This search looks for a band gap of 1.85 eV, within 0.09 eV, among 11 crystals that contain cadmium. Each candidate is calculated in turn, using mBJ in VASP. The structures used here come from an earlier relaxation with r2SCAN.

Candidates and their known mean atomic mass:

| candidate | structure | mean atomic mass (u) |
|---|---|---|
| CsCdP | P4/nmm | 92.10 |
| In2Cd3SnO8 | Cm | 58.11 |
| CdPbAs2 | I-42d | 117.36 |
| Cd5Te4S | R3m | 110.45 |
| Cd4Te3Se | P-43m | 113.93 |
| Cd5TeSe4 | I-4m2 | 100.55 |
| CdO | R3m | 64.20 |
| ScInCd2O5 | P6_3/mmc | 51.62 |
| CdSnO3 | Pnma | 55.82 |
| MgZnCd2Se4 | Amm2 | 78.80 |
| Cd2Pb3Te5 | C2/m | 148.44 |

In earlier results for crystals that contain cadmium, the mean atomic mass and the band gap mostly move in opposite directions. A higher mean atomic mass points to a smaller band gap. This guides the search.

1. The search begins with Cd5Te4S, which gives 1.43 eV.
2. This is too low. So a crystal with a lower mean atomic mass is next: CsCdP, with 92.10 u. It gives 1.24 eV.
3. Against the rule of thumb, CsCdP moved away from the target. Other factors than mean atomic mass matter too. We go on. Since the value is too low, the next candidate should have a lower mean atomic mass. For CdO (64.20 u), the result is 1.53 eV.
4. Below the target, so we move to a lower mean atomic mass. ScInCd2O5 has 51.62 u and gives 2.62 eV.
5. A linear estimate from the last two results gives a mean atomic mass of about 60.51 u. The closest remaining candidate is In2Cd3SnO8, at 58.11 u. The result is 1.84 eV.

This crystal is the match. The search took five runs.